Here the question is which of 13 crystals of three elements reaches a minimum direct gap of 2.6 eV within 0.1 eV, answered by calculating one candidate at a time with HSEsol in VASP. For every crystal, the structure entering these calculations had first been relaxed with PBEsol. The table that follows gives the mean atomic mass of each candidate, known in advance.

```
candidate,structure,mean atomic mass (u)
NaCoO2,R-3m,28.48
Cs2PdCl6,Fm-3m,64.99
GaInO3,R-3,46.51
Mg6Te5Se,Cm,71.90
In4BrCl3,P4/mmm,80.69
Ca2SbI,R-3m,82.20
CdTiO3,Pnma,41.65
NbCoSn,half-Heusler,90.18
ZnCdTe2,R3m,108.25
ScInO3,R32,41.55
Li3ICl2,I4/mmm,36.44
B2PN,R3m,16.65
Sr2SeS,P4/mmm,71.57
```

Among crystals of three elements, a higher mean atomic mass has mostly gone with a smaller minimum direct gap in earlier results, and the choice of candidates follows this trend.

For GaInO3, the first candidate, the result is 3.5 eV.

Too high. A crystal with a higher mean atomic mass is chosen, Cs2PdCl6 (64.99 u), and gives 2.6 eV.

This matches 2.6 eV within the tolerance, and the search ends with this crystal.